### Searching crystals that contain ruthenium for a given density

There are 14 candidates, all crystals that contain ruthenium. The goal is a density of 6.434 g/cm³, with a tolerance of 0.300 g/cm³. Calculations use PBE in VASP, one crystal at a time. The mean atomic mass of all candidates is already at hand:

```
candidate      structure  mean atomic mass (u)
SrCaScRuO6            R3                    37
CoNiRuSi6           I4mm                    43
CoRu4              P-3m1                    93
NiCuRu              I4mm                    74
RuWN2             P4/mmm                    78
MnGaPtRu           F-43m                   105
NbAlRhRu            P4mm                    81
Al4Ni2PtRu          R-3m                    65
NbCo2Ru           P4/mmm                    78
PdPtRu2Si4            Pm                    77
BaSr2Ru3O9        P4/mmm                    51
Ni3RuSi8           Pm-3m                    42
NbRuSb      half-Heusler                   105
CoPtRu2Si8          P4mm                    57
```

Earlier results cover crystals that contain ruthenium. In these, the density is mostly higher where the mean atomic mass is higher. The search uses this as a guide. The opening candidate, MnGaPtRu, yields 12.288 g/cm³. The result is too high. Next is BaSr2Ru3O9, with a lower mean atomic mass (51 u). It gives 6.612 g/cm³. This crystal meets the target of 6.434 g/cm³. The search stops.